Finding the biaxial strain in the (110) plane that gives Fe2Co3Ni3 (P4mm) a chosen mean nearest-neighbour distance

This search looks for the biaxial strain in the (110) plane that gives Fe2Co3Ni3 (P4mm) a mean nearest-neighbour distance of 2.48 Å. The tolerance is 0.01 Å. Each run uses EAM in LAMMPS. Only 0, +1.5, +3 and +4.5 % can be used. Other settings are not available for runs.

At 0 %, the first calculation gives 2.51 Å. Run one sat at the edge of the available settings. It came out too high. The remaining candidates all lie on one side. Next is +1.5 %. Its value is 2.48 Å. This lies within the tolerance. The search took two runs.